To find the strain along [110] under uniaxial stress at which the transverse strain of MnCuSb (I-4m2) comes to 0.83 % (within 0.08 %), I did a series of PBE calculations with VASP. Only -2, -1, +1 and +2 % are available as settings for these runs.

I started at +2 %, which gave -0.77 %. With the current value too low, and given that a crystal that is stretched in one direction usually shrinks across it, the sensible next step was -1 %. It produced 0.40 %. Going by a straight line through the last two points, about -2.1 % should hit the target. The nearest setting, -2 %, gave 0.81 %. That was close enough, so the search ended after three runs.